Screening crystals that contain arsenic for a target estimated Vickers hardness

Among 12 crystals that contain arsenic, the task is to find a crystal whose estimated Vickers hardness is 4.77 GPa to within 0.10 GPa. The estimated Vickers hardness is calculated with PET-OMat-S, in UPET, candidate by candidate. Earlier calculations give the following mean nearest-neighbour distance for each candidate.

| candidate | mean nearest-neighbour distance (Å) |
|---|---|
| GaAlAs2 (R3m) | 2.4846 |
| Ga3In3SbAs2P3 (Pm) | 2.5055 |
| Al5GaAs5P (Pmm2) | 2.4503 |
| Ga2In4Sb3As3 (Pmn2_1) | 2.6497 |
| Al7Sb2As2P3 (R3m) | 2.4614 |
| GaAlAs2 (P3m1) | 2.4837 |
| AlGa2As3 (P3m1) | 2.4860 |
| Ga3In3Sb5As (Cm) | 2.6829 |
| Al4In2As3P3 (P3m1) | 2.4703 |
| Al4In2As3P3 (Cm) | 2.4487 |
| Ga5As2P3 (Cm) | 2.4023 |
| Al3As2P (Cmc2_1) | 2.4159 |

Earlier results for crystals that contain arsenic show that those with a larger mean nearest-neighbour distance mostly have a lower estimated Vickers hardness, which guides the choice.

Candidate one is Ga3In3Sb5As: 3.40 GPa. The result falls short, so a smaller mean nearest-neighbour distance is tried: Ga3In3SbAs2P3, at 2.5055 Å, gives 4.78 GPa. The search ends with this crystal, which meets the target after two runs.